This part of the data set asks at which strain along [010] under uniaxial stress the density of ZnAs (Pbca) reaches 5.78 g/cm³, within 0.01 g/cm³. The answer comes from calculations with PBE in GPAW. Within this data set, results can only be looked up at -1.2, 0, +1.2 and +2.4 %.

The first run, at +2.4 %, gives 5.74 g/cm³.

The value so far is too low. Since stretching a crystal usually lowers its density, the next run uses +1.2 %, which gives 5.78 g/cm³.

Since this falls within the tolerance, the search is complete.